CdO (rock salt): finding the share of Cd replaced by Zn that gives the wanted volume per atom

At what share of Cd replaced by Zn does the volume per atom of CdO (rock salt) reach 12.01 Å³, within 0.20 Å³? We answer this with PBE calculations in VASP. The calculations can be done at 0, 25, 50, 75 and 100 %. No other settings are available.

At 75 %, the first run gives 11.24 Å³. The result is too low. To see which way to go, we need a second run. At 100 % we get 10.21 Å³.

A straight line through the last two runs reaches the target at about 56 %. The nearest available setting is 50 %. It gives 12.15 Å³. The search ends here, after three runs, since this result meets the target within the tolerance.

Here are all the runs from above, in the order in which they were done.

| share replaced (%) | volume per atom (Å³) |
|---|---|
| 75 | 11.24 |
| 100 | 10.21 |
| 50 | 12.15 |